Calculations with HSEsol in VASP 6.6.1 are used to determine the thickness of a film with (110) faces at which SiS2 (I-42d) reaches a minimum direct gap of 3.50 eV, allowing a deviation of 0.01 eV. The geometries were not relaxed anew here, but taken from an earlier relaxation with PBEsol. Calculations are available only at 7.8, 9.7, 11.7 and 13.6 Å, so the answer can be given only in terms of these settings.

At 7.8 Å, the initial run produces 3.34 eV. With the first run at one end of the range producing a value that was too low, only settings lying on one side were left to examine. Of these, 9.7 Å came next, and the result was 3.44 eV. Since the step moved towards the target but did not reach it, the next run goes further in the same direction, to 11.7 Å, and returns 3.46 eV. Continuing in the same direction, since the last step did not go far enough, the next run at 13.6 Å gives 3.50 eV. This falls within the tolerance around the target of 3.50 eV, so the search closes after four runs.